Using the unnamed code with r2SCAN, a series of runs is made to locate the share of Te replaced by S at which the mean nearest-neighbour distance of CdTe (zinc blende) matches 2.55 Å to within 0.01 Å. Only the settings 0, 25, 50, 75 and 100 % are available for these runs.

The search begins at 75 %, where the value is 2.60 Å. Too high so far. A second run, needed to establish the direction, is made at 25 % and returns 2.68 Å. The change was in the wrong direction. A run on the opposite side, at 100 %, gives 2.55 Å. This is within tolerance of the target, so the search ends here.